Task: set the strain along [100] under uniaxial stress so that the volume per atom of Li6Hf2O7 (C2/c) is 10.28 Å³, within 0.01 Å³. Method: PBE. Program: VASP. Calculations can be done at -2.4, -1.2, 0, +1.2 and +2.4 % and at no other setting.

Start at 0 %. The run gives 10.41 Å³. The value is too high. We know that stretching a crystal usually gives it more volume. So we move to -1.2 %. The result is 10.34 Å³. Drawing a straight line through the last two results points to about -2.2 %. The next run is at -2.4 %, the nearest possible. It gives 10.28 Å³. This is within the tolerance. The search ends.